This section looks for a density of 14.725 g/cm³, within 0.300 g/cm³, among 13 crystals of the WC type. We compute the density of each candidate separately, with SevenNet-0 in SevenNet 0.13.0.

The table below gives the known mean atomic mass of each candidate.

```
candidate  mean atomic mass (u)
NbP                        61.9
HfTe                      153.0
CuPt                      129.3
CoPd                       82.7
TaN                        97.5
HfAl                      102.7
FePt                      125.5
CuAg                       85.7
NiRh                       80.8
NbNi                       75.8
InNi                       86.8
FeNi                       57.3
RhW                       143.4
```

Among crystals of the WC type, earlier results link a higher mean atomic mass to a higher density in most cases. This guides the search.

FeNi is calculated first. It gives 8.511 g/cm³. This lies below the target. We therefore try FePt, whose mean atomic mass is higher, at 125.5 u. Its result is 14.738 g/cm³. This meets the target of 14.725 g/cm³, so the search ends here.